This page records a search among 9 crystals with the fluorite structure that contain oxygen for a volume per atom of 9.319 Å³ (tolerance 0.100 Å³). Calculations were done one by one with SevenNet-0 in SevenNet. This table gives the mean atomic mass of each candidate, known before the search.

| candidate | mean atomic mass (u) |
|---|---|
| SbO2 | 51.3 |
| SiO2 | 20.0 |
| TiO2 | 26.6 |
| GeO2 | 34.9 |
| ZrO2 | 41.1 |
| SnO2 | 50.2 |
| IrO2 | 74.7 |
| HfO2 | 70.2 |
| CeO2 | 57.4 |

In earlier results for crystals with the fluorite structure that contain oxygen, the volume per atom is mostly larger when the mean atomic mass is higher. This trend guides the choice. The search starts at SnO2, whose volume per atom is 11.355 Å³. To bring the value down I chose GeO2, with a lower mean atomic mass (34.9 u). It gives 9.291 Å³. That is close enough to 9.319 Å³, so the search ends with this crystal.